You want to know what pressure brings the band gap of MgZnO2 (P3m1) to 1.830 eV, give or take 0.010 eV. I find out with PBE in the unnamed plane-wave code. I can run the calculations at 0, 5, 10 and 15 GPa and at no other settings.

Starting at 0 GPa, I get a value of 1.734 eV.

A value below the target came from the very first run, which used an extreme setting. Only the settings on the opposite side are left, and 10 GPa is tried next, giving 1.915 eV.

From the last two runs, a linear estimate gives about 5.3 GPa. The nearest available setting is 5 GPa, and there I get 1.831 eV.

That is within the tolerance, and the search stops here.